**Matching a wanted formation energy among crystals of space group P3m1 that contain sulfur**

Can one of 11 crystals of space group P3m1 that contain sulfur reach a formation energy of -1.00 eV/atom? A match within 0.02 eV/atom counts. We test candidates one after another with PBE+D3, run in CP2K 2026.2. For each candidate, the volume per atom comes from earlier calculations. They are listed here.

| candidate | volume per atom (Å³) |
|---|---|
| Hg2SeS | 27.79 |
| GaIn2SeS3 | 25.12 |
| Zn5SnS6 | 21.30 |
| In4Te2SeS | 32.58 |
| Cd4Hg2Se5S | 28.62 |
| Zn5PbS6 | 21.52 |
| Sn2TeSeS2 | 26.32 |
| MgZn5S6 | 20.12 |
| Zn2Cd2TeS3 | 24.55 |
| Hg3TeSeS | 30.17 |
| Cd2Hg2TeS3 | 28.07 |

The choice follows a trend seen in earlier results for crystals of space group P3m1 that contain sulfur. In these crystals, the formation energy mostly rises with the volume per atom. A larger volume per atom usually means a higher formation energy.

1. We start with Cd4Hg2Se5S. The result is -0.47 eV/atom.
2. That is too high. So the next crystal should have a smaller volume per atom. We pick Zn5PbS6, with 21.52 Å³. It gives -0.80 eV/atom.
3. Too high. MgZn5S6 has a smaller volume per atom, namely 20.12 Å³, so it comes next. It gives -1.00 eV/atom.

That matches the target of -1.00 eV/atom. The search ends here, after three runs.